Using PBE+D3(BJ) in VASP 6.6.1, we determine at which biaxial strain in the (100) plane the in-plane stress of TaMoS4 (Cm) comes to -4.4 GPa, within 0.4 GPa. Keep in mind that runs exist only for -1.5, -0.75, +0.75 and +1.5 %, so the answer must be one of these settings.

We begin at +1.5 %, where the calculation gives 3.8 GPa. Because more stretching needs more tensile stress, a result that is too high tells us which side to search on. The next run uses -0.75 % and gives -2.0 GPa. The last two results, joined by a straight line, reach the target at about -1.68 %. Taking the nearest available setting, -1.5 %, gives -4.2 GPa. Since this lies within the tolerance, the search is finished.